Search over biaxial strain in the (001) plane for Ti3VSi8 (Amm2). Goal: volume per atom 13.22 Å³ ± 0.02 Å³. Each run uses LDA in SIESTA. Runs are available only at -2.4, -1.6, -0.8 and 0 %.

The first run, at 0 %, gives 13.38 Å³. Current result: too high. Because stretching a crystal usually gives it more volume, the search moves to -1.6 %. Result: 13.09 Å³. By a linear estimate the target lies at about -0.88 %. The next run is at the nearest available setting, -0.8 %: 13.23 Å³. The target was 13.22 Å³. This result is within tolerance, and the search stops here.